Which of the point defects in crystals that contain oxygen has the wanted maximum gap near the Fermi level

Which of 8 point defects in crystals that contain oxygen has a maximum gap near the Fermi level of 1.28 eV, within 0.10 eV? To find out, we calculate the maximum gap near the Fermi level with r2SCAN in GPAW for one candidate after another. The table below lists the distance to the site's neighbours of each candidate, taken from earlier calculations.

```
candidate	crystal structure	defect	mean distance to neighbours (Å)
YScO3	R3c	16.7% Cl	2.6914
ZrSn3O8	Immm	In-doped, cell of 24 atoms	2.1478
TiGeO4	I4_1/a	Nb-doped, cell of 24 atoms	2.1022
BaAlBO3F2	P-62c	25% La	2.8205
Ta3VO10	Amm2	10% N	1.9845
ZrO2	P4_2/nmc	W-doped, cell of 24 atoms	1.9961
MgZn2CdO4	Pm	25% N	2.0501
LaY2AlO6	R3	16.7% N	2.2601
```

In earlier results for point defects in crystals that contain oxygen, the maximum gap near the Fermi level was mostly larger when the distance to the site's neighbours was larger. The next candidate is chosen with this in mind.

For the first candidate, In-doped ZrSn3O8, the maximum gap near the Fermi level comes out as 2.73 eV. Since the result exceeds the target, the next choice is Ta3VO10 with 10% N, whose distance to the site's neighbours of 1.9845 Å is smaller. It yields 1.22 eV. This crystal is the one the search was for. It took two runs to find it.